**A search among crystals that contain lanthanum for a prescribed maximum zone-centre phonon frequency without LO shift**

Among 12 crystals that contain lanthanum, one with a maximum zone-centre phonon frequency without LO shift within 20.0 cm⁻¹ of 469.6 cm⁻¹ is sought. Calculations are performed with PBEsol in VASP for a single candidate at a time.

The volume per atom of each candidate is known from earlier calculations and is listed below.

```json
[
  {"candidate": "La2CdSnO6", "structure": "P2_1/c", "volume per atom (Å³)": 14.130},
  {"candidate": "CsLaTa2O6", "structure": "Fm-3m", "volume per atom (Å³)": 13.397},
  {"candidate": "LaOs2Si2", "structure": "I4/mmm", "volume per atom (Å³)": 17.503},
  {"candidate": "LaAs", "structure": "rock salt", "volume per atom (Å³)": 28.519},
  {"candidate": "NaLaSe2", "structure": "R-3m", "volume per atom (Å³)": 27.677},
  {"candidate": "LaAl2InO6", "structure": "R32", "volume per atom (Å³)": 10.447},
  {"candidate": "LaSi2", "structure": "I4/mmm", "volume per atom (Å³)": 24.491},
  {"candidate": "LaCd", "structure": "CsCl type", "volume per atom (Å³)": 28.765},
  {"candidate": "LaAuO2", "structure": "R-3m", "volume per atom (Å³)": 18.904},
  {"candidate": "LaSc2S4Cl", "structure": "P4/mmm", "volume per atom (Å³)": 27.795},
  {"candidate": "La2SO2", "structure": "P-3m1", "volume per atom (Å³)": 19.192},
  {"candidate": "LaNbC2", "structure": "P4/mmm", "volume per atom (Å³)": 14.459}
]
```

Earlier results for crystals that contain lanthanum show that those with a larger volume per atom mostly have a lower maximum zone-centre phonon frequency without LO shift. This guides the choice of candidates.

1. The first candidate is LaNbC2, with a calculated maximum zone-centre phonon frequency without LO shift of 576.9 cm⁻¹.
2. This is too high, so a crystal with a larger volume per atom is taken next. The choice is LaAuO2, with a volume per atom of 18.904 Å³, and it gives 641.2 cm⁻¹.
3. Against the expected tendency, LaAuO2 gives a value further from the target. This shows that the volume per atom alone does not determine the outcome, and the search proceeds. Since the result is too high, the search moves to a larger volume per atom. The candidate LaSi2, whose volume per atom is 24.491 Å³, gives 477.8 cm⁻¹.

This crystal therefore meets the target of 469.6 cm⁻¹, and the search concludes after three runs.